## Exercise: finding a target density among crystals with the Heusler structure that contain iron

Using GPAW with LDA, we calculate the density of 9 crystals with the Heusler structure that contain iron, one at a time, looking for a value of 7.45 g/cm³ within 0.30 g/cm³. The following table gives the known mean atomic mass for each candidate.

```
candidate  mean atomic mass (u)
VBeFe2                    42.91
MnAlFe2                   48.40
GaFeCo2                   60.86
FeIr2Sn                  139.75
TiGaFe2                   57.32
FeOs2Sn                  138.75
FeRu2Sn                   94.17
MnFe2Si                   48.68
AlFe2Sn                   64.35
```

To guide the choice, we rely on earlier results for crystals with the Heusler structure that contain iron: where the mean atomic mass is higher, the density is mostly higher as well.

We start with AlFe2Sn. Its density is calculated to be 8.49 g/cm³. This is too high, so the next candidate should have a lower mean atomic mass: MnFe2Si, with 48.68 u. It gives 7.87 g/cm³. To bring the value down, we pick a crystal with a lower mean atomic mass: VBeFe2, at 42.91 u. This gives 7.32 g/cm³. This is the crystal we were looking for, so the search stops here.